## Finding the share of P replaced by As at which CdSnP2 (I-42d) reaches a target lattice parameter a

Using LDA in SIESTA, we searched for the share of P replaced by As at which the lattice parameter a of CdSnP2 (I-42d) equalled 6.05 Å within 0.01 Å. Only 0, 25, 50, 75 and 100 % were open to calculation, so the answer had to be chosen from among these values.

At 0 %, the first calculation gave 5.85 Å. With the first run at the end of the available range and its result too low, every remaining candidate lay on one side. We took 25 % next and obtained 5.90 Å. The linear estimate from the last two runs was about 100 %. The closest setting available was 100 %, and it gave 6.07 Å. The target lay between the results at 25 % and 100 %, so the next run was made at 75 %, between the two. It gave 6.01 Å. The runs for 75 % and 100 %, neighbours among the available settings, lay on either side of 6.05 Å. Both were outside the tolerance, so no setting was found. The nearer result was 6.07 Å for 100 %. Along a straight line between the two results, the target would have been reached at about 92 %.